There are 11 crystals of space group C2/m to choose from. We look for one with a longitudinal speed of sound of 6.00 km/s, within 0.20 km/s. The longitudinal speed of sound is calculated with MACE-MPA-0 in MACE 0.3.16, one candidate at a time.

We already have the mean atomic mass of each candidate. The table shows these values.

| candidate | mean atomic mass (u) |
|---|---|
| Ni3Bi4 | 144.6 |
| ZrHfTi2N4 | 52.7 |
| Na4PtRuSb4 | 87.5 |
| Sc2Si2O7 | 23.5 |
| YIn4N5 | 61.8 |
| TiSn3Te4S4 | 86.9 |
| Zr2TiSiO8 | 32.2 |
| YScSi2O7 | 27.5 |
| CoPt | 127.0 |
| YInCu2O4 | 49.4 |
| ZrHfTi4N6 | 45.4 |

For crystals of space group C2/m, earlier results link two properties. A higher mean atomic mass mostly comes with a lower longitudinal speed of sound. We pick candidates with this in mind.

First comes TiSn3Te4S4. The calculated longitudinal speed of sound is 2.88 km/s.

Too low. We move to a lower mean atomic mass and choose Zr2TiSiO8 (32.2 u). The result is 8.59 km/s.

By a straight line through the last two results, we need a mean atomic mass of about 57.0 u. ZrHfTi2N4 has 52.7 u, the nearest value left. Its result is 7.28 km/s.

The last two results give a linear estimate. The target should lie at a mean atomic mass of about 72.7 u. Among those left, YIn4N5 is closest at 61.8 u. It yields 5.89 km/s.

This is the crystal we were looking for. The search stops here.